## Share of Y replaced by Pb needed for a given linear thermal expansion coefficient at 300 K in YS (rock salt)

For YS (rock salt), the share of Y replaced by Pb is sought at which the linear thermal expansion coefficient at 300 K comes to 14.92 ×10⁻⁶/K (within 0.50 ×10⁻⁶/K). The runs use PET-OMAD-S in UPET 0.3.1. The accessible settings are limited to 0, 50, 75 and 100 %.

Starting at 75 %, the result is 20.68 ×10⁻⁶/K. This is too high, and one run does not show which way to go. A second run at 100 % gives 22.40 ×10⁻⁶/K.

That step went the wrong way. At 50 %, on the other side, the result is 14.76 ×10⁻⁶/K. This matches the target of 14.92 ×10⁻⁶/K within the tolerance, so the search ends after three runs. For exactly 14.92 ×10⁻⁶/K, interpolation between runs gives about 50.7 %.